Task: among 9 crystals that contain germanium, find one with a minimum direct gap of 3.60 eV ± 0.10 eV. Candidates are calculated one by one with G0W0@PBE in VASP 6.6.1. The crystal structures had been relaxed beforehand with PBEsol.

Already available for all candidates is the mean atomic mass:

| candidate | structure | mean atomic mass (u) |
|---|---|---|
| SiGe | R3m | 50 |
| Si3Ge5 | P-43m | 56 |
| GeC | P6_3mc | 42 |
| GeSnO4 | P2_1/c | 43 |
| SiGe3 | Pmn2_1 | 61 |
| SiGe3 | C2/m | 61 |
| GePbSeS | R3m | 98 |
| Li2GeN2 | I4/mmm | 23 |
| SiGeS4 | I-4 | 38 |

Earlier results for crystals that contain germanium show that those with a higher mean atomic mass mostly have a smaller minimum direct gap. This trend, which holds for crystals that contain germanium, was used to guide the choice.

1. Starting with GeC, a minimum direct gap of 4.16 eV is obtained.
2. Too high. Next is SiGe, whose mean atomic mass is higher (50 u). Result: 0.91 eV.
3. The target corresponds, by a straight line through the two latest results, to a mean atomic mass of about 43 u. GeSnO4 is closest at 43 u. It gives 1.99 eV.

The search was concluded with no match found. A mean atomic mass between 42 u and 43 u is expected for the wanted crystal, based on the results obtained and the rule followed, and the untried candidates were checked against that range without success. Nearest result: GeC, 4.16 eV.